### Matching the volume per atom of Ta2Co5Ir (Amm2) to a target value through the biaxial strain in the (010) plane

The aim is a volume per atom of 12.440 Å³ for Ta2Co5Ir (Amm2), within 0.020 Å³. The biaxial strain in the (010) plane required is searched for with MACE-MPA-0 in MACE 0.3.16. Calculations are available for -3.6, -2.4, -1.2 and 0 % only.

A first run at −1.2 % gives 12.577 Å³. So far the value is too high. −2.4 % is tried next, since stretching a crystal usually gives it more volume. It gives 12.439 Å³. With this, the tolerance is satisfied. In total, two runs were made. An interpolation between the runs gives about −2.39 % as the setting for exactly 12.440 Å³.